Calculations with r2SCAN in VASP 6.6.1 are used to find the biaxial strain in the (0001) plane that gives SiGe3Sn4 (P3m1) a volume per atom of 27.754 Å³, with a tolerance of 0.100 Å³. Runs are available at -1.5, 0, +1.5 and +3 % and at no intermediate or further settings.

The first run, at 0 %, gives 28.404 Å³.

It is known that stretching a crystal usually gives it more volume. With the current value too high, this points to -1.5 % as the next setting. The run gave 27.730 Å³. The result is within the tolerance, which ends the search. In total, two runs were needed.